### A target minimum direct gap among crystals that contain selenium

Which of 9 crystals that contain selenium has a minimum direct gap of 0.82 eV, within 0.05 eV? We calculate the minimum direct gap for one candidate at a time, with PBE+D4 in VASP. The mean atomic mass of every candidate is already known. The table lists it.

```
candidate      structure  mean atomic mass (u)
Zn2TeSe            P-4m2                 84.33
ZnSe            wurtzite                 72.18
ZnCdSe2            P-4m2                 83.93
Bi2Se3              R-3m                130.97
Na6Se2ClO8F        Fm-3m                 26.57
GaInSe3              R3m                 84.29
CdSe         zinc blende                 95.69
BaAg2Se2          I4/mmm                102.20
ZnSe              P4/nmm                 72.18
```

Among crystals that contain selenium, a higher mean atomic mass mostly goes with a smaller minimum direct gap, as earlier results show. This guides our next pick.

1. First we calculate Bi2Se3. We get 0.15 eV.
2. The result lies below the target. The next candidate needs a lower mean atomic mass. We take BaAg2Se2 (102.20 u) and get 0.82 eV.

That matches the target of 0.82 eV, and we stop here after two runs.